This section looks for a band gap of 4.91 eV among 8 crystals of three elements, with a tolerance of 0.20 eV. Calculations use WC in Quantum ESPRESSO and are done one by one. Relaxation of the structures was done earlier with LDA, not with the method used here. For each candidate, the mean atomic mass is known in advance. The values are:

| candidate | structure | mean atomic mass (u) |
|---|---|---|
| Mg3Cd5O8 | Pm | 47.7 |
| AlNi2Bi | Pmn2_1 | 88.3 |
| Si2GeO6 | C222 | 25.0 |
| Cu3AsSe4 | I-42m | 72.7 |
| MgZnO2 | P3m1 | 30.4 |
| ZnCd6S7 | I-4m2 | 68.9 |
| Mg3Zn5O8 | Pm | 33.0 |
| AlGaO3 | R-3 | 28.9 |

The choice is guided by earlier results for crystals of three elements. In these, the band gap is mostly smaller where the mean atomic mass is higher.

First candidate: AlGaO3. Result: 4.28 eV. This is too low. A crystal with a lower mean atomic mass is next: Si2GeO6, with 25.0 u. It gives 4.78 eV. This meets the target of 4.91 eV. The search ends here.